We look for the biaxial strain in the (001) plane that brings the mean nearest-neighbour distance of Li4NF (I4_1/a) to 1.9566 Å (tolerance 0.0030 Å), using PBEsol in Quantum ESPRESSO 7.5. Runs are possible only at -2.4, -1.2, 0, +1.2 and +2.4 %.

A run at 0 % opens the search with 1.9213 Å.

The value so far is too low. Since stretching a crystal usually moves its atoms apart, the next run uses +2.4 %. It gives 1.9547 Å. That is within the tolerance. The search ends after two runs.